We search 12 crystals of space group R-3m for a maximum zone-centre phonon frequency without LO shift of 686 cm⁻¹, within 10 cm⁻¹, calculating one candidate after another with SevenNet-0 as implemented in SevenNet 0.13.0.

For reference, the following table lists the mean nearest-neighbour distance of each candidate, taken from earlier calculations.

| candidate | mean nearest-neighbour distance (Å) |
|---|---|
| Sr2IN | 2.8793 |
| CaZrN2 | 2.3337 |
| VMoN2 | 2.0854 |
| MgHgS2 | 2.4067 |
| Rb2Sn2O3 | 2.3814 |
| Rb4AsF | 3.0227 |
| SrZrN2 | 2.3851 |
| LuAgF4 | 2.2510 |
| TiCrC2 | 2.0720 |
| YCuO2 | 1.9482 |
| BaZrN2 | 2.4338 |
| Mg4Zn3O7 | 2.1399 |

Earlier results for crystals of space group R-3m show that those with a larger mean nearest-neighbour distance mostly have a lower maximum zone-centre phonon frequency without LO shift, which helps guide the choice here.

The search opens with Mg4Zn3O7, and its maximum zone-centre phonon frequency without LO shift is 589 cm⁻¹. With the result below the target, we try YCuO2, whose mean nearest-neighbour distance of 1.9482 Å is smaller. Its result is 689 cm⁻¹. That makes it the crystal the search was after, and it ends after two runs.